The question addressed is which of 13 crystals that contain lithium has a band gap of 2.278 eV, within 0.200 eV. The band gap is calculated one candidate at a time with HSE06@PBE in GPAW 26.7.0. Relaxation of the crystal structures was carried out earlier with PBE.

The mean atomic mass of each candidate is already known and is listed below.

<table>
<tr><th>candidate</th><th>structure</th><th>mean atomic mass (u)</th></tr>
<tr><td>LiAlSi2N4</td><td>I-4</td><td>18.27</td></tr>
<tr><td>LiYF4</td><td>R-3m</td><td>28.64</td></tr>
<tr><td>LiInO2</td><td>I4_1/amd</td><td>38.44</td></tr>
<tr><td>Li2NbSbO6</td><td>R3</td><td>32.45</td></tr>
<tr><td>Ba2NaLiPd2H6</td><td>P-3m1</td><td>43.62</td></tr>
<tr><td>LiNbO3</td><td>Cmcm</td><td>29.57</td></tr>
<tr><td>Li2NbSbO6</td><td>R-3</td><td>32.45</td></tr>
<tr><td>KLiTa2O6</td><td>R3</td><td>50.39</td></tr>
<tr><td>LiIO4</td><td>I4_1/a</td><td>32.97</td></tr>
<tr><td>Li4Hf2WMoO12</td><td>C2</td><td>42.83</td></tr>
<tr><td>LiTaNbHO6</td><td>R3</td><td>37.78</td></tr>
<tr><td>Li2IrReO6</td><td>R-3</td><td>48.83</td></tr>
<tr><td>NaLiSO4</td><td>P6_3</td><td>18.00</td></tr>
</table>

Earlier results for crystals that contain lithium show that those with a higher mean atomic mass mostly have a smaller band gap. This trend is used to guide the choice of candidates. A first calculation was made for LiNbO3, giving 5.295 eV. Since the result was too high, Ba2NaLiPd2H6 was chosen next for its higher mean atomic mass of 43.62 u. A value of 2.285 eV was obtained. The target of 2.278 eV is met by this crystal, so the search is ended here.